At which biaxial strain in the (0001) plane does Ta2NbN3 (P-6) reach a volume per atom of 11.39 Å³, within 0.03 Å³? We answer that by running PBEsol calculations in VASP. We can only run it at -1.5, -0.75, 0, +0.75 and +1.5 %, so those are the settings to pick from.

Starting at 0 %, we get 11.25 Å³. The value so far is too low, and we know that stretching a crystal usually gives it more volume. That points us to +0.75 %, which gives 11.38 Å³. This is close enough to 11.39 Å³, within the tolerance, so the search is done after two runs.